## Finding the biaxial strain in the (001) plane that gives NbWSi2Ge2 (Cm) a wanted strain normal to the plane

Using PBEsol in VASP, the strain normal to the plane of NbWSi2Ge2 (Cm) is calculated at several values of the biaxial strain in the (001) plane until it comes to −0.58 %, within 0.10 %. Possible runs are restricted to the settings -2, -1, +1 and +2 %.

Starting at −2 %, the value comes out as 1.42 %.

Current value: too high. Because a crystal that is stretched in a plane usually gets thinner across it, the search moves toward +1 %. Result: −0.64 %. This is within the tolerance, so the search stops here.